The question addressed is which volume per atom brings the pressure of Ti (Pm-3m) to 4.6 GPa, within 0.9 GPa. Answers are obtained from PBEsol calculations carried out in VASP. Within this study, a crystal can be evaluated at 7.248, 12.138, 15.462, 16.68, 16.731, 17.459, 18.273 and 18.976 Å³ only.

The initial setting is 12.138 Å³. This gives 60.3 GPa. So far the value is too high. It is known that a smaller volume means a higher pressure. The search therefore moves to 17.459 Å³, and the result is −0.1 GPa. The last two results, joined by a straight line, point to about 17.045 Å³. Calculation at the nearest available setting, 16.731 Å³, returns 1.9 GPa. Drawing a straight line through the two most recent points, one expects the target at roughly 15.748 Å³. The run at 15.462 Å³, the nearest available setting, gives 12.9 GPa. A straight line through the last two results reaches the target at about 16.420 Å³. The nearest available setting, 16.68 Å³, gives 4.2 GPa. With this result inside the tolerance, the search is complete after five runs.